The question was which of 16 crystals of three elements had a minimum direct gap of 1.71 eV, within 0.10 eV. The minimum direct gap was calculated for one candidate at a time with r2SCAN+rVV10 in VASP. Structural relaxation had been done beforehand with r2SCAN+D3(BJ).

The mean atomic mass was already known for each candidate and is listed below.

| candidate | structure | mean atomic mass (u) |
|---|---|---|
| GeSnSe4 | P2/m | 84.5 |
| ZnSn5O6 | P4mm | 62.9 |
| FeC5O5 | C2/c | 17.8 |
| InB6N7 | Fmm2 | 19.8 |
| ZrHf2Se6 | C2/m | 102.4 |
| TaI2Cl2 | Immm | 101.1 |
| TiPtS4 | P2/m | 61.9 |
| Ga5InTe6 | Cm | 102.4 |
| W3MoS8 | Imm2 | 75.3 |
| AlB7N8 | Imm2 | 13.4 |
| Sb2Te2Se | R3m | 115.5 |
| GaInS2 | P-6m2 | 62.2 |
| Mo2SeS3 | P2_1/m | 61.2 |
| Sc6Te7Se2 | C2/m | 88.1 |
| In2Ge4O11 | P-1 | 40.9 |
| BiTeBr | P6_3mc | 138.8 |

The search was guided by a trend seen earlier for crystals of three elements: where the mean atomic mass was higher, the minimum direct gap was mostly smaller. First, GaInS2 was taken, giving a minimum direct gap of 1.53 eV. The value lay below the target, so Mo2SeS3, with a lower mean atomic mass (61.2 u), followed. It gave 1.53 eV. The result was too low, so a crystal with a lower mean atomic mass was taken next: In2Ge4O11, whose mean atomic mass is 40.9 u. It gave 1.65 eV. The search ended with In2Ge4O11, whose result of 1.65 eV met the target of 1.71 eV. In total, three runs were made.